Finding the biaxial strain in the (001) plane that gives WMo3O12 (Pm) a chosen minimum direct gap

Here the task is to find the biaxial strain in the (001) plane that brings the minimum direct gap of WMo3O12 (Pm) to 3.935 eV, with a tolerance of 0.040 eV. The runs are done with B3LYP in the unnamed code. For the structures I relied on a prior relaxation with rVV10, a separate method from the one behind these numbers. For this question I work with the settings -2.4, -1.2, 0, +1.2 and +2.4 % only, because those are the ones at which a run can be done.

At -1.2 % I obtain 3.721 eV.

That is too low, and a single run does not tell me which way to go, so I try +1.2 % next. This gives 4.108 eV.

The linear estimate from the last two runs is about +0.1 %. The nearest setting I can use is 0 %, and there I obtain 3.925 eV.

That meets the target 3.935 eV within the tolerance, and I stop.